Calculations with PW91, performed with GPAW, are used to establish at which share of Mg replaced by Zn the volume per atom of MgO (rock salt) comes to 9.84 Å³ within 0.02 Å³. The settings open to calculation are restricted to 0, 25, 50, 75 and 100 %.

At 75 %, the first run yields 9.96 Å³. This value is too high. Since a single run does not show in which direction to proceed, a second run is made at 100 %. It gives 10.07 Å³.

A linear estimate from the last two runs places the target at about 48 %. The run is therefore made at 50 %, the nearest available setting, and yields 9.84 Å³. This is within the tolerance, and the search ends.